# Matching a target change in volume per atom within point defects in crystals that contain gallium

We search 11 point defects in crystals that contain gallium for a change in volume per atom of 1.265 % within 0.100 %, computing one candidate at a time with GFN1-xTB in tblite 0.8.0.

For each candidate we already know the distance to the site's neighbours from previous calculations, as the table shows.

```
candidate,crystal structure,defect,mean distance to neighbours (Å)
GaIn4As3P2,R3m,16.7% Te,2.8443
Al2Ga4As5N,Pm,"Ge-doped, cell of 24 atoms",2.4402
GaAlP2,P-4m2,"Zn-doped, cell of 32 atoms",2.5423
GaInP2,P-4m2,"Cd-doped, cell of 32 atoms",2.6287
Al3Ga2As5,R3m,"Sn-doped, cell of 30 atoms",2.6826
Ga2In3As4P,R3m,"Hg-doped, cell of 30 atoms",2.5956
GaInAsP,P3m1,25% Si,2.5383
AlGaAsP,Pmm2,12.5% Se,2.5423
Al2Ga2BiAs3,Pm,"P-doped, cell of 32 atoms",2.5061
Al2Ga5As6P,R3m,"Sb-doped, cell of 42 atoms",2.6421
Al2Ga2AsP3,Amm2,25% Cd,2.6030
```

The choice follows a trend from earlier results for point defects in crystals that contain gallium. Where the distance to the site's neighbours is larger, the change in volume per atom is mostly larger as well.

For Cd-doped GaInP2, the first candidate, you obtain 0.528 %. The result lies below the target. You move to a larger distance to the site's neighbours and pick Sn-doped Al3Ga2As5 (2.6826 Å), which yields 1.923 %. A straight line through the last two results puts the target at a distance to the site's neighbours of about 2.6572 Å. Of the candidates left, Sb-doped Al2Ga5As6P comes nearest with 2.6421 Å, and it gives 1.234 %. That matches the target of 1.265 %, and the search ends after three runs.